For ZrHf4N5 (R-3m), find the biaxial strain in the (010) plane that gives a density of 12.25 g/cm³, within 0.02 g/cm³. Method PBEsol, program VASP. Only 0, +1, +2 and +3 % are available as settings.

Run 1, at 0 %, gives 12.73 g/cm³. Value too high. Because stretching a crystal usually lowers its density, the search moves to +2 %. Result: 12.40 g/cm³. By a linear estimate the target lies at about +2.9 %. Next run at +3 %, the nearest setting: 12.24 g/cm³. This lies within tolerance. No further runs are needed.